Finding the share of Sr replaced by Ca at which Sr6GeSnO2 (P4/mmm) reaches the wanted mean nearest-neighbour distance

The task is to find the share of Sr replaced by Ca giving Sr6GeSnO2 (P4/mmm) a mean nearest-neighbour distance of 2.5523 Å, to within 0.0040 Å. Runs are done with PBEsol in the unnamed plane-wave code. The available settings are limited to 0, 16.7, 66.7, 83.3 and 100 %.

The first result, at 83.3 %, is 2.5643 Å. This is too high, and one run does not show which way to go, so a second run follows at 66.7 %. It gives 2.5997 Å. The last step went the wrong way, so the next run is at 100 %, on the other side. It gives 2.5541 Å. This is within tolerance of the target, so the search ends.